**Finding the biaxial strain in the (001) plane that gives BaSrIrO4 (I4mm) the right density**

At what biaxial strain in the (001) plane does BaSrIrO4 (I4mm) arrive at a density of 8.01 g/cm³, give or take 0.03 g/cm³? The search below answers this with PBEsol calculations in the unnamed plane-wave code. Runs are available at -2.4, -1.2, 0, +1.2 and +2.4 % and at no other settings.

Starting at +1.2 %, the calculation returns 7.88 g/cm³. It is known that stretching a crystal usually lowers its density. Since the value found so far is too low, the search shifts accordingly to 0 %, where the result is 8.02 g/cm³. This is within the tolerance of the target value, so no further runs are needed.